Calculations with PBE in ABINIT 10.8.3 are used to find the strain along [001] under uniaxial stress at which the band gap of NaHO (P2_1/m) equals 2.816 eV to within 0.005 eV. Calculations are restricted to the settings -1.6, -0.8, 0, +0.8 and +1.6 %.

At +0.8 %, the first calculation yields 2.841 eV.

Since the value is too high and one run does not show the trend, the next run is at 0 %. Result: 2.860 eV.

By a linear estimate the target lies at about +1.85 %. The nearest setting, +1.6 %, is run next and gives 2.816 eV.

That meets the target of 2.816 eV within the set tolerance, so no further runs are needed.

All runs from this section are given below in order of execution.

| strain (%) | band gap (eV) |
|---|---|
| 0.8 | 2.841 |
| 0 | 2.860 |
| 1.6 | 2.816 |